## The band gap of MgSnBr6 (single layer) as we varied the share of Br replaced by I

We used CP2K 2026.2 with PBE+D3 to work out which share of Br replaced by I gave MgSnBr6 (single layer) a band gap of 1.00 eV, allowing 0.05 eV either way. Before any of this, the crystal structures had been relaxed with PBE. Only the settings 0, 16.7, 66.7 and 100 % are admissible for the calculations.

We started at 66.7 % and got 1.24 eV. Since the result was too high and one run said nothing about the direction, the next run went at 16.7 %. It came out at 1.61 eV. A straight line through the last two runs reached the target at about 99 %. The nearest setting available was 100 %, and it gave 1.02 eV. That was within the tolerance, so we stopped there.